Which pressure yields a volume per atom of 25.5 Å³ (within 0.1 Å³) for Si2Ge3Sn3 (P3m1)? We answer with PBEsol calculations in GPAW 26.7.0. The set of possible settings consists of 0, 1.5, 3 and 6 GPa and nothing in between.

At 0 GPa, the first calculation yields 26.2 Å³.

We know that pressure lowers the volume per atom. With the current value too high, this points to 1.5 GPa, which yields 25.5 Å³. The search ends at 1.5 GPa, where the value of 25.5 Å³ meets the target, after two runs.